We want to find the strain along [010] under uniaxial stress at which Ba3HfTi2O9 (Pmm2) has a minimum direct gap of 3.03 eV, allowing 0.01 eV either way. Each run is a calculation with r2SCAN in VASP. Runs are available at -1.6, -0.8, 0, +0.8 and +1.6 % and at no other settings.

We start at -0.8 % and get 2.99 eV.

This falls short of the target. To find out which way to move, we make a second run at -1.6 %, which gives 3.03 eV. This result is close enough to the target, so the search stops after two runs.